# Matching a target mean nearest-neighbour distance within a set of crystals of three elements

We calculate the mean nearest-neighbour distance of 12 crystals of three elements one by one with LDA in CP2K until one reaches 1.88 Å within 0.02 Å. Each candidate comes with a known mean atomic mass, collected in the table below.

| candidate | structure | mean atomic mass (u) |
|---|---|---|
| CdZnS2 | R3m | 60.5 |
| AlSbO3 | R3m | 39.3 |
| YAlN2 | P-6m2 | 36.0 |
| AlIn3Sb4 | Pmmm | 107.3 |
| ZnCo3C | Pm-3m | 50.8 |
| ZnGeN2 | P2_1/c | 41.5 |
| Mg2SiO4 | spinel | 20.1 |
| ZnSiN2 | R3m | 30.4 |
| PNO | I2_12_12_1 | 20.3 |
| InAlN2 | R-3m | 42.5 |
| CaCo2P2 | I4/mmm | 44.0 |
| MgSiN2 | Pna2_1 | 20.1 |

Among crystals of three elements, a higher mean atomic mass mostly goes with a larger mean nearest-neighbour distance, according to earlier results. The search uses this to pick the next candidate.

We calculate PNO first and obtain 1.57 Å.

To bring the result up, we take a crystal with a higher mean atomic mass, namely ZnGeN2 at 41.5 u. Its result is 1.87 Å.

The calculation for ZnGeN2 gives 1.87 Å, which meets the target. The search takes two runs.